LiZr2InNi (Cmmm): determination of the biaxial strain in the (001) plane that yields a target volume per atom

The biaxial strain in the (001) plane at which the volume per atom of LiZr2InNi (Cmmm) equals 18.72 Å³ within 0.02 Å³ is sought. Calculations are carried out with PBE in VASP 6.6.1. No setting other than -1, -0.5, 0, +0.5 and +1 % can be used in a run.

The search is started at 0 %, where 18.54 Å³ is found. The next setting is +1 %, since the value so far is too low and stretching a crystal usually gives it more volume. The run with +1 % returns 18.72 Å³. Since 18.72 Å³, obtained at +1 %, is within the accepted tolerance, +1 % is taken as the result of the search.